# Share of Zn replaced by Cd needed for a target volume per atom in Mg2Zn4Se5S (P3m1)

Target: volume per atom of Mg2Zn4Se5S (P3m1) at 25.04 Å³ ± 0.20 Å³. Variable: share of Zn replaced by Cd. Method PET-OMAD-S, program UPET 0.3.1. Runs are available only at 0, 25, 50, 75 and 100 %.

The first calculation, at 25 %, gives 23.95 Å³.

Low by more than the tolerance. Second point at 0 %: 23.00 Å³.

From a linear fit to the last two runs, target near 54 %. Closest setting 50 % gives 24.93 Å³.

The result is close enough to 25.04 Å³. Search ends.